# Picking out one of the crystals of four elements by its effective electron mass

Using TASK in GPAW, we calculate the effective electron mass of 11 crystals of four elements one at a time until one reaches 0.30 mₑ, within 0.01 mₑ. r2SCAN supplies the relaxed structures on which these calculations rest. Previous calculations supply the band gap for all candidates, which the table shows.

| candidate | band gap (eV) |
|---|---|
| Zn2GeSnO6 (R3) | 2.9 |
| GaAuSiSe4 (I-4) | 2.1 |
| LiScAg2Cl6 (Fm-3m) | 3.8 |
| Ge4Sn3Te6Se (Cm) | 0.6 |
| SiGeSn2O8 (Cmm2) | 3.2 |
| Ca2SiGeN4 (I-4) | 5.3 |
| Ga2CdSnAs4 (I-42m) | 0.7 |
| Mg2SiGeN4 (I-4) | 4.9 |
| Mg2InAgS4 (I-42m) | 3.2 |
| BeCdSeS (Pmm2) | 3.0 |
| Mg2GeSnO6 (R3) | 4.3 |

The choice follows a trend seen in earlier results for crystals of four elements. Those with a larger band gap mostly have a larger effective electron mass.

We start with Mg2SiGeN4, whose effective electron mass comes out at 0.45 mₑ. That is too high, so we turn to a crystal with a smaller band gap: Mg2GeSnO6, with 4.3 eV. It gives 0.36 mₑ. A linear estimate from the last two results points to a band gap of about 3.9 eV. We take LiScAg2Cl6, at 3.8 eV the closest remaining candidate, and obtain 0.49 mₑ. LiScAg2Cl6 goes the wrong way. The rule of thumb fails here, and other factors besides the band gap matter. We need a lower value, so we choose SiGeSn2O8, with a smaller band gap of 3.2 eV. Its result is 0.30 mₑ. The result lies within the tolerance of the target, which makes this the crystal we seek.